Strain along [100] under uniaxial stress needed for a given volume per atom in BiSbTe2Se (Cm)

The question here is at which strain along [100] under uniaxial stress the volume per atom of BiSbTe2Se (Cm) reaches 30.58 Å³, within 0.02 Å³. It is answered with PBE+D3(BJ) calculations in VASP. Calculations for this entry are available only at -2.4, -1.6, -0.8 and 0 %.

The search begins at −2.4 %, where the result is 30.48 Å³. The value so far is too low, and since stretching a crystal usually gives it more volume, the next setting to try is −1.6 %, which gives 30.58 Å³. This result lies within the tolerance, and the search ends.